We searched for the pressure at which Sr2ZrTiO6 (I4/m) had a band gap of 2.755 eV, allowing a deviation of 0.008 eV. All runs used PBE in GPAW. We restricted ourselves to 0, 2, 4, 6 and 8 GPa, because no calculations could be carried out at any other setting.

We started at 4 GPa and got 2.711 eV. The value was below the target, but a single run did not show the direction to move in. We tried 6 GPa next and got 2.752 eV. The value lay within the tolerance, and the search was complete after two runs.